We have 11 crystals of space group I-4 that contain arsenic and want the one whose formation energy is -0.24 eV/atom, give or take 0.01 eV/atom. Each candidate is calculated separately with r2SCAN in the unnamed code. The mean atomic mass of each candidate, known in advance, is listed here.

| candidate | mean atomic mass (u) |
|---|---|
| MgCdSi2As4 | 61.57 |
| Cd2GeSnAs4 | 89.48 |
| ZnCdSi2As4 | 66.71 |
| Mg2SiGeAs4 | 56.13 |
| Hg2GeSnAs4 | 111.53 |
| MgBeSi2As4 | 48.65 |
| ZnAlGaSiAs4 | 61.23 |
| MgBeGe2As4 | 59.78 |
| BeCdSi2As4 | 59.66 |
| Al5AsP4 | 33.37 |
| Zn2GeSnAs4 | 77.72 |

For crystals of space group I-4 that contain arsenic, previous results suggest that the mean atomic mass and the formation energy tend to rise together. So a candidate with a higher mean atomic mass is likely to have a higher formation energy as well. I started with Cd2GeSnAs4, which gives -0.18 eV/atom. We are above the target, so I chose Zn2GeSnAs4, which has a lower mean atomic mass (77.72 u). The calculation gives -0.24 eV/atom. So this crystal is the one, found after two runs.